The task: find one of 14 crystals of three elements whose formation energy is -2.74 eV/atom, within 0.10 eV/atom. We calculate candidates one by one with r2SCAN in VASP.

The table below shows the mean nearest-neighbour distance for each candidate, taken from earlier calculations.

\begin{tabular}{lrr}
\hline
candidate & structure & mean nearest-neighbour distance (Å) \\
\hline
Na4PbO3 & Cc & 2.217 \\
TlAgTe & Pnma & 2.997 \\
TiAlIr4 & F-43m & 2.702 \\
LiInTe2 & R3m & 2.734 \\
HgPt2Se3 & P-3m1 & 2.540 \\
Zr3Ti5Si8 & Pm & 2.520 \\
PdPtSe4 & Pca2\_1 & 2.524 \\
Ga5BAs6 & P3m1 & 2.354 \\
MgAg2Au & Heusler & 2.831 \\
RuPbO3 & P6\_3/mmc & 2.115 \\
ZrHf3N4 & C2/m & 2.247 \\
HfNiO3 & R3c & 2.029 \\
HfGeO4 & I4\_1/amd & 1.804 \\
Tl3BiSe3 & R3m & 2.878 \\
\hline
\end{tabular}

Earlier data on crystals of three elements show a trend. Those with a larger mean nearest-neighbour distance mostly also have a higher formation energy. We let this trend guide the search.

1. First we calculate ZrHf3N4. We get -1.99 eV/atom.
2. Too high. HfNiO3 has a smaller mean nearest-neighbour distance, 2.029 Å. Its result is -2.78 eV/atom.

This crystal meets the target. No further calculation is needed.